The aim is to find the biaxial strain in the (0001) plane at which InBSbP (R3m) attains a density of 5.52 g/cm³, to within 0.02 g/cm³. Calculations with PBEsol in Quantum ESPRESSO provide the answer. Only the settings -1.5, 0, +1.5 and +3 % enter the calculations, so the answer must come from among them.

A first run at 0 % returns 5.38 g/cm³.

The current result is too low, and stretching a crystal usually lowers its density. The next run therefore uses -1.5 % and yields 5.51 g/cm³. This is within the tolerance of the target value, so the search ends.